For Ba2ZrHfO6 (P4/mmm), the aim is a volume per atom of 13.999 Å³, within 0.020 Å³, and the quantity to be varied is the biaxial strain in the (110) plane. The calculations were carried out at the PBEsol level in VASP. Calculations are, however, available only at -2.4, -1.6, -0.8 and 0 %, so the answer must be drawn from these settings alone.

The first run, at 0 %, gives 14.442 Å³. It is known that stretching a crystal usually gives it more volume. As the result obtained so far is too high, the search moves accordingly to -0.8 %, where the value is 14.290 Å³. Drawing a straight line through the two most recent results, one expects the target at roughly -2.33 %. At -2.4 %, the nearest available setting, the value is 13.988 Å³. This agrees with the target of 13.999 Å³ to within the tolerance, and the search ends after three runs.